## Finding the shear strain between [001] and [100] that gives RhRu7 (Amm2) a chosen mean nearest-neighbour distance

We seek the shear strain between [001] and [100] at which RhRu7 (Amm2) has a mean nearest-neighbour distance of 2.633 Å, within 0.003 Å. The calculations use CHGNet 0.3.0 in the chgnet package. The search is limited to the settings 0, +1.2, +2.4 and +3.6 %.

At 0 %, the first run yields 2.644 Å. An extreme setting was tried first. The value there is too high. Only one direction is left open. Setting +2.4 % is run next. It yields 2.638 Å. A straight line through the last two runs reaches the target at about +4.4 %. The nearest available setting is +3.6 %. It gives 2.623 Å. No available setting meets the target of 2.633 Å. It falls between the results for +2.4 % and +3.6 %. These two settings are neighbours. Neither is close enough. The nearer one is +2.4 % at 2.638 Å. Linear interpolation puts the target near +2.8 %.